Screening crystals of space group P-3m1 for a target density

We search 14 crystals of space group P-3m1 for one with a density of 10.9 g/cm³ (to within 0.3 g/cm³), calculating candidates one by one with PET-OMAD-S in UPET.

The candidates and their known mean atomic mass are as follows.

| candidate | mean atomic mass (u) |
|---|---|
| Zr2TiOs3 | 133.50 |
| GaAl3As4 | 56.29 |
| KTlCl2 | 78.59 |
| Na2CuCl3 | 35.98 |
| BaMg2P2 | 49.58 |
| HfTaAlC | 99.61 |
| CaPb2Bi2 | 174.49 |
| Na2InCl3 | 44.52 |
| CuPtSn2 | 124.01 |
| VMoN2 | 43.73 |
| CsCu3S2 | 64.61 |
| Ge3SnSb4 | 102.95 |
| Al2CuRu3 | 70.12 |
| Y3Si2Cl | 59.72 |

Among crystals of space group P-3m1, a higher mean atomic mass has mostly gone with a higher density in earlier results. We use this to pick candidates. Our first calculation, for Al2CuRu3, yields 9.0 g/cm³. The value is too low, and HfTaAlC, having a higher mean atomic mass of 99.61 u, is therefore examined. It gives 10.9 g/cm³. That matches the target of 10.9 g/cm³, so this is the crystal sought.